Question: what biaxial strain in the (001) plane gives Mo5Si3 (I4/mcm) a volume per atom of 14.133 Å³, within 0.010 Å³? Runs at several settings with AM05 in SIESTA answer it. Possible runs are restricted to the settings -0.5, 0, +0.5 and +1 %.

We start at 0 % and obtain 14.043 Å³. The value so far is too low. Since stretching a crystal usually gives it more volume, the next setting should lie on the side that corrects this, so the next run uses +0.5 %. It gives 14.136 Å³. That is close enough to the target 14.133 Å³, and the search ends after two runs.